Determination of the volume per atom that yields a prescribed pressure in Pb (Pm-3m)

Calculations with revPBE in VASP are used to find the volume per atom for which Pb (Pm-3m) attains a pressure of 3.5 GPa, to within 0.4 GPa. The settings considered here are restricted to 31.189, 32.607, 34.025, 36.86, 38.278 and 39.695 Å³.

The first run, at 39.695 Å³, yields −2.7 GPa. It is known that a smaller volume means a higher pressure. With the current value too low, the calculation was therefore repeated at 38.278 Å³, which yielded −2.0 GPa. The last step went in the right direction but not far enough, so 36.86 Å³ is tried next. It gives −1.1 GPa. A linear estimate from the last two runs places the target near 29.6 Å³. The closest setting available is 31.189 Å³, and it yields 5.7 GPa. A straight line through the last two runs reaches the target at about 33.0 Å³. The nearest available setting, 32.607 Å³, gives 3.3 GPa. The result is therefore sufficiently close to the target of 3.5 GPa, and no further runs were needed.